# Screening crystals of four elements for a given mean nearest-neighbour distance

Among 12 crystals of four elements, which one comes to a mean nearest-neighbour distance of 2.08 Å, within 0.03 Å? To find out, r2SCAN calculations are run in GPAW 26.7.0, one crystal at a time.

We already have the mean atomic mass for all candidates, as listed here.

| candidate | structure | mean atomic mass (u) |
|---|---|---|
| CdSnTeSe | P4/mmm | 109.4 |
| CaHf2PbO6 | Amm2 | 70.0 |
| CdAu2SiS4 | I-42m | 82.8 |
| BiSbTe2S | Cm | 123.6 |
| TaRe2WP4 | Amm2 | 107.6 |
| HfSi2GeO8 | Immm | 36.3 |
| Ti2MoSiC2 | P-6m2 | 40.6 |
| Ga2CuSbS2 | I-4m2 | 64.8 |
| Ge3TeSeS | P3m1 | 76.1 |
| YAgTeS | Pmm2 | 89.1 |
| ZrSi3Ge3C | R3m | 50.7 |
| Na2Cu2TeSe | P4mm | 63.3 |

Among crystals of four elements, a higher mean atomic mass has mostly gone with a larger mean nearest-neighbour distance in earlier results. The search uses this to pick candidates. The first candidate is Na2Cu2TeSe, with a mean nearest-neighbour distance of 2.74 Å. That is above the target, so the next candidate has a lower mean atomic mass: HfSi2GeO8, at 36.3 u. It gives 1.83 Å. A linear estimate through the last two points gives a mean atomic mass of about 43.7 u. The remaining crystal closest to that is Ti2MoSiC2, at 40.6 u. It comes out at 2.21 Å. The runs are finished, with no crystal reaching the target. The search rule and the results collected so far suggest a mean atomic mass between 36.3 u and 40.6 u. Among the candidates not yet tried, none falls between these two values. The best result came from Ti2MoSiC2, at 2.21 Å.